Which pressure brings the band gap of Li2MgSb2O7 (I4/mmm) to 1.07 eV? We accept results within 0.03 eV. Each run is done with VASP 6.6.1 at the PBE level. The list of possible settings is fixed: 0, 3, 6, 9 and 12 GPa. Runs at other settings are not possible.

At 0 GPa, the first calculation gives 0.87 eV. The opening run used one end of the settings. Its value is below what we want. Only the settings on one side can help now. With 6 GPa, the result is 1.22 eV.

Drawing a straight line through the last two results gives about 3.4 GPa. The next run is at 3 GPa, the nearest option. The result is 1.05 eV. This value is close enough to the target of 1.07 eV. The search took three runs.